At which share of Cl replaced by Br does the formation energy of CrCl3 (single layer) come to -0.96 eV/atom, within 0.01 eV/atom? Calculations with PBEsol in VASP answer this. The data set covers 0, 16.7, 66.7, 83.3 and 100 % and no intermediate settings.

First, at 0 %: -1.16 eV/atom. With the first run at an extreme setting and a result below the target, there is no room to go further out. The search continues with 66.7 % and obtains -1.00 eV/atom.

The last two runs, joined by a straight line, point to about 83 %. The nearest setting available is 83.3 %, and it gives -0.96 eV/atom. With the target of -0.96 eV/atom met within the tolerance, the search ends.

For reference, the runs described above appear in the following table in the sequence in which they were performed.

```
share replaced (%)  formation energy (eV/atom)
0                                        -1.16
66.7                                     -1.00
83.3                                     -0.96
```